We have been working through 8 crystals that contain sulfur to find one with a transverse speed of sound of 1.19 km/s, within 0.05 km/s, by calculating the transverse speed of sound of each candidate in turn with PET-OMAD-S in UPET.

The following table lists the candidates together with their mean atomic mass, known in advance.

| candidate | mean atomic mass (u) |
|---|---|
| MgZn3Te2S2 (P3m1) | 67 |
| Mg3ZnS4 (P-43m) | 33 |
| InCdAsS (R3m) | 84 |
| BiSb3Te4S2 (Cm) | 115 |
| Hg3TeSeS (Imm2) | 140 |
| ZrHf3Si4Se2S2 (I4mm) | 80 |
| Cd2TeS (Pmn2_1) | 96 |
| Al2TeS2 (I4_1md) | 49 |

The selection was guided by the trend seen earlier for crystals that contain sulfur, in which a higher mean atomic mass mostly comes with a lower transverse speed of sound.

The first candidate was InCdAsS, whose transverse speed of sound came out as 2.01 km/s. This is too high, so we turned next to a crystal with a higher mean atomic mass, namely BiSb3Te4S2, whose mean atomic mass is 115 u. It gave 1.54 km/s. From a linear estimate based on the last two results we expected the target near a mean atomic mass of 138 u, so we took Hg3TeSeS, the closest remaining candidate at 140 u, and obtained 1.20 km/s. The search therefore stopped with this crystal as the one being looked for.